# Finding the pressure that gave Al2GaBN4 (P-6m2) a set band gap

Calculations with PBE+D3(BJ) in the unnamed code were used to find the pressure that brought the band gap of Al2GaBN4 (P-6m2) to 1.984 eV, within 0.010 eV. Runs were possible only at 0, 1, 2, 3 and 4 GPa.

The series began at 1 GPa, with a result of 1.865 eV.

Since the value was too low and one run gave no direction, the next run was placed at 0 GPa. Result: 1.795 eV.

Fitting a straight line to the last two runs gave about 2.7 GPa. The closest setting on hand, 3 GPa, was run next and gave 1.982 eV.

That met the target within the tolerance. The search was closed after three runs.